### Searching crystals that contain magnesium for a chosen transverse speed of sound

The goal is a transverse speed of sound of 3.27 km/s, with a tolerance of 0.09 km/s, among 14 crystals that contain magnesium. We work through them one by one with r2SCAN calculations in the unnamed plane-wave code.

For each candidate the mean atomic mass is already available, as listed below.

\begin{tabular}{lr}
\hline
candidate & mean atomic mass (u) \\
\hline
Mg2SiSnO6 (R3) & 29.14 \\
Mg3HgO4 (P2/m) & 42.19 \\
NaMgBi (P4/nmm) & 85.42 \\
MgZn3O4 (Pm-3m) & 35.56 \\
MgGe2O5 (Cmcm) & 31.20 \\
MgSn3C4N8 (R-3m) & 33.78 \\
MgCdO2 (P3m1) & 42.18 \\
Mg3Te2Se (P3m1) & 67.85 \\
SrMgSi (P-6m2) & 46.67 \\
Mg3InC (Pm-3m) & 39.95 \\
MgZr2As3Cl (P4/mmm) & 66.71 \\
MgTe (zinc blende) & 75.95 \\
Mg3Zn2Hg3Se8 (Cmm2) & 89.83 \\
CaMgGe (half-Heusler) & 45.67 \\
\hline
\end{tabular}

For crystals that contain magnesium, the mean atomic mass and the transverse speed of sound have mostly moved in opposite directions in earlier results: a higher mean atomic mass, a lower transverse speed of sound. That tells us where to look next.

So we try Mg3Zn2Hg3Se8 first, and the transverse speed of sound is 1.79 km/s.

The result is below the target, so we pick a crystal with a lower mean atomic mass, namely SrMgSi at 46.67 u, and get 3.04 km/s.

Fitting a straight line through the last two results gives a mean atomic mass near 38.73 u. We pick Mg3InC, at 39.95 u, the nearest one left, and get 3.40 km/s.

A straight line through the last two results puts the target at a mean atomic mass of about 42.38 u. Of the crystals left, Mg3HgO4 comes nearest with 42.19 u, and it gives 3.21 km/s.

So this crystal is the match, and the search ends after four runs.